Selecting from crystals of space group P6_3/mmc by formation energy

The task is to find, among 9 crystals of space group P6_3/mmc, a crystal whose formation energy is -2.2554 eV/atom, within 0.0800 eV/atom. Each candidate is calculated in turn with SevenNet-l3i5 as implemented in SevenNet 0.13.0.

As a starting point, the table below gives the mean nearest-neighbour distance of each candidate, taken from earlier calculations.

<table>
<tr><th>candidate</th><th>mean nearest-neighbour distance (Å)</th></tr>
<tr><td>Ti3Sn</td><td>2.92</td></tr>
<tr><td>TiMoN2</td><td>2.16</td></tr>
<tr><td>Ti3InN2</td><td>2.24</td></tr>
<tr><td>Nb2AsC</td><td>2.35</td></tr>
<tr><td>NaCuAs</td><td>2.64</td></tr>
<tr><td>ScGaO3</td><td>1.99</td></tr>
<tr><td>CoRu2</td><td>2.62</td></tr>
<tr><td>TiCuN2</td><td>2.10</td></tr>
<tr><td>Ni3Sn</td><td>2.57</td></tr>
</table>

Among crystals of space group P6_3/mmc, a larger mean nearest-neighbour distance has mostly gone together with a higher formation energy in earlier results, and the choice of candidates is guided by this.

For NaCuAs, the first candidate, the formation energy comes out as -0.2134 eV/atom. The result lies above the target. Moving to a smaller mean nearest-neighbour distance, we calculate ScGaO3 (mean nearest-neighbour distance 1.99 Å) and find -2.6857 eV/atom. From the last two results, a linear estimate suggests a mean nearest-neighbour distance of about 2.10 Å. We therefore calculate TiCuN2, whose mean nearest-neighbour distance of 2.10 Å is the closest left, and obtain -0.3785 eV/atom. For the wanted crystal, the guiding rule and the computed results point to a mean nearest-neighbour distance in the range from 1.99 Å to 2.10 Å. None of the candidates not yet tried lies within that range, and so the search stops after the three runs. The nearest value we obtained was -2.6857 eV/atom, for ScGaO3.